Finding the biaxial strain in the (11-20) plane that gives SnPbTeS (R3m) a chosen minimum direct gap

For SnPbTeS (R3m), the minimum direct gap should reach 0.46 eV, give or take 0.01 eV. The setting varied is the biaxial strain in the (11-20) plane, and each run uses PBE in GPAW. Runs are available only at the following settings: -1.2, 0, +1.2 and +2.4 %.

Starting at 0 %, the calculation gives 0.25 eV.

Since the result lies below the target and one run says nothing about the trend, a second run is made at +2.4 %. It yields 0.47 eV.

This result is close enough to the target of 0.46 eV, and the search stops after two runs.

By interpolation between the runs, 0.46 eV exactly corresponds to about +2.29 %.